## Search over thickness of a film with (100) faces for a target minimum direct gap of InTlS2 (I4/mcm)

The aim is a minimum direct gap of 1.38 eV for InTlS2 (I4/mcm), within 0.01 eV, and the thickness of a film with (100) faces needed for it is determined by calculation (r2SCAN, VASP). Only the settings 3.9, 7.7, 11.6 and 15.5 Å are available for the runs.

A first run was made at 7.7 Å, giving 1.72 eV. A second run at 3.9 Å was needed, because the value was too high and one run alone gives no direction. It yielded 1.80 eV. Since the last step moved away from the target, a run on the other side, at 11.6 Å, was made and gave 1.42 eV. The next run was made further along, at 15.5 Å, because the last step had not gone far enough. It gave 1.39 eV. The value is accepted, since it falls within the tolerance of the target. The search ends after four runs.